The question is at which pressure the volume per atom of AlRh (CsCl type) reaches 13.20 Å³, within 0.02 Å³. It is answered by calculations with PBEsol in the unnamed code. At settings other than -1, 0, 0.3, 0.7, 1.5, 3 and 10 GPa, no runs could be done.

The search begins at 0 GPa, where the result is 13.13 Å³.

It is known that pressure lowers the volume per atom. With the current value too low, the search therefore moves to -1 GPa, where the result is 13.19 Å³. The deviation from the target is now within the tolerance, and the search is concluded.